Determination of the strain along [1-100] under uniaxial stress at which SiO2 (P3_221) attains a specified minimum optical phonon frequency

The minimum optical phonon frequency of SiO2 (P3_221) is to be brought to 147 cm⁻¹, within 1 cm⁻¹, by adjusting the strain along [1-100] under uniaxial stress. Each run is a rigid-ion Morse calculation in LAMMPS. Results can be obtained at 0, +1, +2 and +3 % and at no other setting.

The first calculation, at 0 %, yields 166 cm⁻¹.
At the extreme setting used first, the value was too high. This leaves only the settings on one side to be tried. The run at +1 % gives 161 cm⁻¹.
The straight line through the two most recent results meets the target at about +3.8 %. The nearest possible setting is +3 %, and it gives 147 cm⁻¹.
This falls within the tolerance of the target, so the search ends.